This search goes through 11 crystals that contain molybdenum until one reaches a formation energy of -0.19 eV/atom within 0.03 eV/atom. Calculations use PET-MAD-S 1.6 in UPET 0.3.1, one candidate at a time.

Known values of volume per atom from earlier calculations are collected here for all candidates.

```
candidate   structure  volume per atom (Å³)
WMo3             P2/m                15.872
ZrMoSi3Ge        Amm2                15.094
WMo4             Fmmm                15.850
W2MoN3          P-6m2                10.113
Ti2NbRu4Mo       Pmmm                14.948
InMo3           Fm-3m                16.722
Hf2Mo2C3          R3m                12.522
WMo3Si8          Immm                13.290
TaMo2CN2        P-6m2                10.471
NbMoN2           Imm2                10.435
Ta3MoC4          Pmmm                10.903
```

In earlier results for crystals that contain molybdenum, the formation energy is mostly higher where the volume per atom is larger. The search relies on this within these crystals. The search begins with WMo3Si8, whose formation energy is -0.43 eV/atom. Too low. The next candidate, ZrMoSi3Ge, has a larger volume per atom of 15.094 Å³ and gives -0.26 eV/atom. Joining the last two results by a straight line gives a volume per atom of about 15.837 Å³. WMo4, with 15.850 Å³, is nearest among those left and yields 0.00 eV/atom. The search ends here without a match. The results so far and the search rule put the wanted crystal at a volume per atom between 15.094 Å³ and 15.850 Å³, but none of the untried candidates falls in that range. The closest result was that of ZrMoSi3Ge, at -0.26 eV/atom.